Picking out one of the films with (111) faces by its surface energy

The task is to pick, from 11 films with (111) faces, one with a surface energy of 1.51 J/m², allowing 0.09 J/m² either way. The surface energy of each candidate is calculated with SevenNet-0 in SevenNet, one at a time.

For each candidate, the mean nearest-neighbour distance is known from previous calculations. These values are collected here.

```
candidate   crystal structure    film  mean nearest-neighbour distance (Å)
FeNi3(111)         Cu3Au type   4.0 Å                                2.411
Cu3Au(111)         Cu3Au type   6.4 Å                                2.630
Ru(111)                   fcc   6.5 Å                                2.578
LaPd3(111)         Cu3Au type   9.8 Å                                2.890
Mg2Sn(111)       antifluorite   7.9 Å                                2.890
Al3Cu(111)         Cu3Au type   9.0 Å                                2.673
Co3Pt(111)         Cu3Au type   4.2 Å                                2.445
La3In(111)         Cu3Au type  11.7 Å                                3.467
Co3W(111)          Cu3Au type   6.2 Å                                2.487
AlPt3(111)         Cu3Au type   8.9 Å                                2.685
CoCu3(111)         Cu3Au type   6.1 Å                                2.535
```

Our choice was guided by earlier results for films with (111) faces, which show that those with a larger mean nearest-neighbour distance mostly have a lower surface energy.

The first candidate is FeNi3(111), and its surface energy comes out as 1.84 J/m². The result is above the target. Following the rule of thumb, we turn to a larger mean nearest-neighbour distance and try CoCu3(111) (2.535 Å), which gives 1.46 J/m². With this result the crystal meets the requirement, and the search stops.